Using r2SCAN in VASP, we search for the share of Sn replaced by Si that gives SnO2 (Pbcn) a volume per atom of 10.7 Å³, within a tolerance of 0.2 Å³. Calculations can be done at 0, 25, 50, 75 and 100 % and at no other settings.

At 0 %, the first result is 11.9 Å³.

We started at the edge of the range and landed too high. From here the search can only go one way, so we try 50 %. This gives 9.8 Å³.

The last two runs, joined by a straight line, point to roughly 29 %. We take 25 %, the nearest option, which gives 10.8 Å³.

That meets the target, so we stop after three runs.